Here the pressure is varied until the volume per atom of SiO2 (P3_121) comes to 10.676 Å³, allowing 0.090 Å³ either way. Each run is an r2SCAN+D3(BJ) calculation in VASP. Runs can be set up at 0, 3, 6 and 9 GPa, but not at any setting other than these.

Starting at 0 GPa, the calculation gives 12.352 Å³. The value so far is too high. Since pressure lowers the volume per atom, the next setting to try is 3 GPa, which gives 11.612 Å³. A straight line through the last two runs reaches the target at about 6.8 GPa. The nearest available setting is 6 GPa, which gives 11.070 Å³. Fitting a straight line to the last two runs gives roughly 8.2 GPa. Taking the nearest available setting, 9 GPa, the result is 10.651 Å³. This result is close enough to 10.676 Å³, and the search ends after four runs.